The biaxial strain in the (0001) plane is varied for S (P3_221). The aim is a volume per atom of 23.456 Å³, with a tolerance of 0.050 Å³. VASP 6.6.1 computes each run with r2SCAN+D3(BJ). The search is limited to the settings -0.75, 0, +0.75 and +1.5 %.

A run at +0.75 % comes first. It returns 24.157 Å³. The value so far is too high. We know that stretching a crystal usually gives it more volume. The next setting is therefore -0.75 %. It gives 23.473 Å³. This is close enough. The search is complete after two runs.